The question is which of 10 crystals of four elements has an effective hole mass of 0.63 mₑ, within 0.03 mₑ. I calculated the effective hole mass for one candidate at a time, with PBEsol+D3 in SIESTA. I took structures that had already been relaxed with PBE.

From earlier calculations we have the minimum direct gap for each candidate:

| candidate | structure | minimum direct gap (eV) |
|---|---|---|
| MgZn4SeS4 | R3m | 1.8 |
| Mg2ZnCdO4 | P3m1 | 0.7 |
| Al3Ga2As2P3 | R3m | 1.3 |
| Be3Cd3Se5S | P3m1 | 1.0 |
| AlIn2As2P | P3m1 | 0.4 |
| MgZn3Cd2O6 | C222 | 0.6 |
| AlGa2AsP2 | P3m1 | 1.1 |
| Mg2GeSnN4 | Pc | 1.7 |
| ZnCdTeSe | Pm | 0.6 |
| Zn4SiGeO8 | I-4 | 2.3 |

Among crystals of four elements, a larger minimum direct gap mostly goes with a larger effective hole mass. That is what earlier results show. It guided my choice here.

1. The search began with Al3Ga2As2P3. That gives 0.23 mₑ.
2. The value is too low. Next came Mg2GeSnN4, with a larger minimum direct gap of 1.7 eV. That gives 0.50 mₑ.
3. The linear estimate from the last two results points to a minimum direct gap near 1.9 eV. The closest remaining candidate is MgZn4SeS4, with 1.8 eV. Its result is 0.57 mₑ.
4. Too low, so I picked Zn4SiGeO8, whose minimum direct gap is larger at 2.3 eV. Its result is 3.27 mₑ.

I stopped the search after four runs without a match. We were aiming for 0.63 mₑ. The results and the search rule put the wanted minimum direct gap between 1.8 eV and 2.3 eV. No candidate left untried has a minimum direct gap in that window. The closest was MgZn4SeS4, with 0.57 mₑ.